# Screening crystals of two elements for a set value of volume per atom

The search concerns 15 crystals of two elements. The aim is to find one with a volume per atom of 27.10 Å³ ± 1.00 Å³, calculating the candidates one at a time with PBE in VASP 6.6.1.

The candidates and their known mean atomic masses are listed here.

| candidate | structure | mean atomic mass (u) |
|---|---|---|
| Ca8H | I-4m2 | 36 |
| Hf3H4 | P4/mmm | 77 |
| WSn | Fd-3m | 151 |
| NaCu | WC type | 43 |
| Sb2Se3 | Pmmm | 96 |
| Hf4F3 | P-3m1 | 110 |
| Be3C | I4/mmm | 10 |
| ZnC | Immm | 39 |
| B3As | P6/mmm | 27 |
| Ga3H | Fm-3m | 53 |
| Si2Sn | F-43m | 58 |
| CsAg | Cmcm | 120 |
| PC2 | P6_3/mmc | 18 |
| Co3F | Cu3Au type | 49 |
| Pt2Te | Pmma | 173 |

The choice is guided by earlier results for crystals of two elements. In these, a higher mean atomic mass mostly accompanies a larger volume per atom.

Starting with ZnC, the result is 10.63 Å³. To raise the value, a candidate with a higher mean atomic mass is taken: CsAg, at 120 u. The result is 46.84 Å³. Joining the last two results by a straight line gives a mean atomic mass of about 76 u for the target. Hf3H4, whose mean atomic mass is 77 u, is the nearest remaining choice and gives 14.75 Å³. A linear estimate places the target at a mean atomic mass of about 94 u. Among those not yet calculated, Sb2Se3 comes closest with 96 u. It yields 30.49 Å³. The search yields no result. By the rule of the search and the values obtained so far, the required mean atomic mass is between 77 u and 96 u. The candidates not yet tried all fall outside this range. The closest value, 30.49 Å³, belongs to Sb2Se3.